## A search among crystals of space group C2 for a prescribed band gap

From a pool of 14 crystals of space group C2, one candidate at a time is calculated with PBEsol in the unnamed code, with the goal of finding a band gap of 3.320 eV to within 0.100 eV. The mean nearest-neighbour distance of each candidate, known from earlier calculations, is listed below.

```json
[
  {"candidate": "ZnSi2SnO7", "mean nearest-neighbour distance (Å)": 1.70},
  {"candidate": "LuInSi2O7", "mean nearest-neighbour distance (Å)": 1.73},
  {"candidate": "InPSe2S2", "mean nearest-neighbour distance (Å)": 2.19},
  {"candidate": "Al2Ag2SeS3", "mean nearest-neighbour distance (Å)": 2.34},
  {"candidate": "Si5C7", "mean nearest-neighbour distance (Å)": 1.74},
  {"candidate": "GeC3O8", "mean nearest-neighbour distance (Å)": 1.40},
  {"candidate": "Lu4S5O", "mean nearest-neighbour distance (Å)": 2.43},
  {"candidate": "Ti2SnO6", "mean nearest-neighbour distance (Å)": 1.82},
  {"candidate": "Si2SnO6", "mean nearest-neighbour distance (Å)": 1.66},
  {"candidate": "Nb4P4Se3S", "mean nearest-neighbour distance (Å)": 2.49},
  {"candidate": "AlInS2O", "mean nearest-neighbour distance (Å)": 2.16},
  {"candidate": "K2Ag2SiGeO6", "mean nearest-neighbour distance (Å)": 1.93},
  {"candidate": "AlGa2In3P6", "mean nearest-neighbour distance (Å)": 2.42},
  {"candidate": "Mg3ZnTe2Se2", "mean nearest-neighbour distance (Å)": 2.55}
]
```

The choice of candidates is guided by the observation, from earlier results for crystals of space group C2, that a larger mean nearest-neighbour distance tends to coincide with a smaller band gap.

ZnSi2SnO7 is calculated first and gives 3.070 eV. As this falls short of the target, a crystal with a smaller mean nearest-neighbour distance is chosen next: Si2SnO6, with 1.66 Å, which gives 3.342 eV. Agreement with 3.320 eV is achieved within the tolerance, identifying this crystal as the one sought.